At which share of As replaced by P does the density of K2NaAlAs2 (Ibam) come to 2.380 g/cm³, within 0.040 g/cm³? This was determined from PET-OMat-S calculations in UPET. Within this study, runs can be made at 0, 25, 50, 75 and 100 % and at no other setting.

We started at 0 %, which gives 2.748 g/cm³. 25 % was tried next, because the first run, made at the end of the range of settings, gave a value that was too high and left candidates on one side only. It gave 2.578 g/cm³. Linear estimation from the last two results places the target near 54 %, so we ran 50 %, which yields 2.403 g/cm³. This lies within the tolerance, and the search for 2.380 g/cm³ ended after three runs.